## In search of the right biaxial strain in the (110) plane: the density of BeTe (zinc blende)

Calculations with SCAN, performed in VASP 6.6.1, are used to locate the biaxial strain in the (110) plane at which BeTe (zinc blende) has a density of 4.77 g/cm³, within 0.01 g/cm³. Calculations are available only at the following settings: 0, +1.2, +2.4 and +3.6 %.

At +1.2 %, the starting point, the calculation returns 4.96 g/cm³.

It is well established that stretching a crystal usually lowers its density. As the current result was too high, the setting +2.4 % was the sensible next choice, and it returned 4.87 g/cm³.

A linear estimate from the two most recent results points to roughly +3.7 %. The closest setting that can be used is +3.6 %, and it yields 4.78 g/cm³.

The result falls within the tolerance, which concludes the search.